We search 9 crystals that contain caesium for an effective hole mass of 1.8 mₑ, allowing a deviation of 0.1 mₑ. The calculations, one candidate at a time, use PBE in SIESTA. The table below lists the band gap of every candidate, taken from earlier calculations.

| candidate | structure | band gap (eV) |
|---|---|---|
| Cs4I3Br | Im-3m | 4.0 |
| Cs2GeSnI6 | P4/m | 0.5 |
| CsGeI3 | P4/mbm | 0.6 |
| CsInCl2 | Cmcm | 1.8 |
| Cs2Y2Cd2Te5Se | Amm2 | 1.5 |
| Cs4Cu6Te5 | P31m | 1.9 |
| CsRbNa4B2O6 | Pmm2 | 3.1 |
| CsAlH4 | Cmc2_1 | 2.9 |
| CsGaF4 | I-4m2 | 5.4 |

For crystals that contain caesium, earlier results suggest that a larger band gap mostly goes with a larger effective hole mass. This trend helps us decide which candidate to try next. The first candidate is Cs2GeSnI6, and the calculation gives 0.1 mₑ. Because the value is below the target, we look for a larger band gap and take Cs4Cu6Te5 (1.9 eV). Its result is 1.8 mₑ. The search among the crystals is complete, since this one meets the target of 1.8 mₑ.